We look for the thickness of a film with (001) faces that brings the mean nearest-neighbour distance of GeO2 (I4_1/amd) to 1.913 Å, to within 0.001 Å, calculating with PET-OMat-S in UPET 0.3.1. Only the settings 6.8, 9.1, 11.4 and 13.7 Å were available for the calculations.

We start at 11.4 Å, which gives 1.902 Å.

That is too low, and one run does not tell us which way to go, so a second run follows at 13.7 Å. It gives 1.900 Å.

That moved away from the target, so the next run is on the other side, at 6.8 Å, with 1.913 Å.

Since the result now agrees with the target within the tolerance, no further runs are needed.